This entry records a search for the strain along [0001] under uniaxial stress at which Mg4SiGeO8 (P3m1) has a volume per atom of 11.043 Å³, to within 0.007 Å³. All runs use rigid-ion Morse in LAMMPS. Calculations could be carried out only at the following settings: -1.6, -0.8, 0, +0.8 and +1.6 %.

Starting at 0 %, the calculation yielded 11.096 Å³.

The present result is too high, and because stretching a crystal usually gives it more volume, the appropriate side of the range is clear. The next run, at −0.8 %, returned 11.059 Å³.

The direction was correct but the step too small. Continuing to −1.6 % gave 11.025 Å³.

No available setting gives a result within the tolerance. The two settings on either side of the target of 11.043 Å³ are −1.6 % and −0.8 %, and the closer of them is −0.8 %, which gave 11.059 Å³. Linear interpolation between their results indicates a setting of about −1.18 %.

The runs described above are listed below in the order in which they were carried out.

| strain (%) | volume per atom (Å³) |
|---|---|
| 0 | 11.096 |
| −0.8 | 11.059 |
| −1.6 | 11.025 |